The question is at which biaxial strain in its plane the band gap of SbAsN2 (single layer) comes to 1.70 eV, within 0.01 eV. It is settled by revPBE calculations run in PySCF 2.15.1. The crystal structures had been relaxed with PBE before these calculations. We can run at 0, +0.75, +1.5 and +2.25 %, nothing in between.

First run at 0 % gives 1.84 eV.

Result too high at the extreme setting used first. Only one side is left to try, starting with +1.5 %: 1.77 eV.

Right direction, but too short a step. Going further, to +2.25 %, gives 1.71 eV.

The search ends with this run, as the result lies within the tolerance.